Among 10 crystals of four elements, we look for one with a formation energy of -1.7571 eV/atom, within 0.1000 eV/atom, calculating each candidate separately with r2SCAN in VASP 6.6.1. Below, the volume per atom of each candidate is given as found in earlier calculations.

```
candidate     structure  volume per atom (Å³)
Li2TaNbO6            R3                 10.53
LiVPO5             Aem2                 10.82
In2CdGeBi4        I-42m                 36.69
Ti2Ag2SiGe       Pmn2_1                 16.22
GaInAsP            Pmm2                 24.17
Ga4Sb2PN            R3m                 22.13
Al2In5Sb2As5        R3m                 28.69
Zr2Ti2CN3          R-3m                 11.00
CdCu2SnS4         I-42m                 21.21
Mg3Be3Cd2S8        Cmm2                 19.86
```

Earlier results indicate that, for crystals of four elements, the formation energy is mostly higher where the volume per atom is larger. The choice of candidates follows this pattern.

For Li2TaNbO6, the first candidate, the calculated formation energy is -2.9215 eV/atom. The value falls short of the target, so the next choice is Mg3Be3Cd2S8, whose volume per atom is larger at 19.86 Å³. Its result is -1.2042 eV/atom. A linear estimate from the last two results places the target near a volume per atom of 16.86 Å³. The closest remaining candidate is Ti2Ag2SiGe (16.22 Å³), which yields -0.2487 eV/atom. Against expectation, Ti2Ag2SiGe gives a value further from the target, so the volume per atom is only part of the picture. The search continues. To bring the value down, the search moves to a smaller volume per atom. With 10.82 Å³, LiVPO5 is chosen, and it gives -2.5934 eV/atom. A linear estimate based on the last two results points to a volume per atom of about 12.75 Å³, and Zr2Ti2CN3, the nearest remaining candidate at 11.00 Å³, yields -1.7322 eV/atom. This crystal is the one that was looked for, and the search ends here.